At which strain along [100] under uniaxial stress does the density of Si3Ge3N8 (C2) reach 4.601 g/cm³, within 0.004 g/cm³? I answer this with PET-OMat-S calculations in UPET 0.3.1. Runs are possible at 0, +1.2, +2.4 and +3.6 %, and at no settings outside this list.

The first run, at +3.6 %, gives 4.518 g/cm³. The value so far is too low. Since stretching a crystal usually lowers its density, I moved to +2.4 %, which gave 4.546 g/cm³.

A linear estimate from the last two runs puts the target near 0.0 %, so I run at 0 %, the closest setting available. It gives 4.604 g/cm³. The search is complete after three runs, as the result falls within the tolerance.